Among 14 crystals of two elements, we look for one with a shear modulus of 36.9 GPa, within 4.0 GPa, calculating the shear modulus with r2SCAN in the unnamed plane-wave code for one candidate at a time. The volume per atom of each candidate is known from earlier calculations and is listed below.

```
candidate            volume per atom (Å³)
IrSi (P2_13)                       13.246
LaGa3 (Cu3Au type)                 22.021
Ni3Pt (Cu3Au type)                 11.895
IrP3 (Im-3)                        16.261
Hf2C (CdI2 type)                   16.459
ThGa (Cmcm)                        25.735
SnC (rock salt)                    13.376
ScIn3 (Cu3Au type)                 22.659
CdAs2 (I4_122)                     25.429
TaNb2 (cubic Laves)                18.499
ThIr2 (cubic Laves)                18.837
PtPb (NiAs type)                   22.296
Ni7Pd (Fm-3m)                      11.182
Ta3Nb (P4/mmm)                     18.055
```

Earlier work on crystals of two elements shows that their volume per atom and shear modulus mostly move in opposite directions: a larger volume per atom tends to mean a lower shear modulus. This informs our choice.

1. The search starts with ThIr2, which gives 80.8 GPa.
2. The value lies above the target, so we move to CdAs2, whose larger volume per atom of 25.429 Å³ should help. It gives 22.0 GPa.
3. Following a straight line through the previous two results, the target lies at a volume per atom of about 23.759 Å³. We therefore take ScIn3, whose volume per atom of 22.659 Å³ is closest among the rest, and obtain 25.3 GPa.
4. The result falls short of the target, which points to a smaller volume per atom. We therefore take LaGa3 (22.021 Å³) and obtain 34.5 GPa.

This is within the tolerance of the target value, so this crystal is the one we were looking for, found after four runs.